Which of these 12 crystals of space group I4/mmm that contain oxygen has a maximum zone-centre phonon frequency without LO shift of 618 cm⁻¹, within 20 cm⁻¹? I answered this with PBEsol calculations in VASP 6.6.1, one candidate after another.

The candidates and their mean atomic masses, which are already known:

| candidate | mean atomic mass (u) |
|---|---|
| SrLi2Ta2O7 | 48 |
| Bi2TeO2 | 116 |
| Al2SeO2 | 33 |
| Mg3Sn2As2O2 | 55 |
| Ta2O5 | 63 |
| Mg6ZnO7 | 23 |
| Y2BiO2 | 84 |
| Sr2MoO4 | 48 |
| Ca2PbO4 | 50 |
| Li4I2O | 43 |
| Ba2HfO4 | 74 |
| Pb3SeO2 | 122 |

I rely on a trend seen in earlier results for crystals of space group I4/mmm that contain oxygen: those with a higher mean atomic mass mostly have a lower maximum zone-centre phonon frequency without LO shift.

My first calculation is for Y2BiO2. The result is 537 cm⁻¹. The value falls short, so the next candidate is Ba2HfO4, with the lower mean atomic mass of 74 u. I get 544 cm⁻¹. The result is too low. Next is Ta2O5, whose mean atomic mass is lower at 63 u, and it gives 1044 cm⁻¹. After three runs, I have not found a suitable crystal. The results and the search rule place the wanted mean atomic mass between 63 u and 74 u, and no remaining candidate lies there. Ba2HfO4 came closest, with 544 cm⁻¹.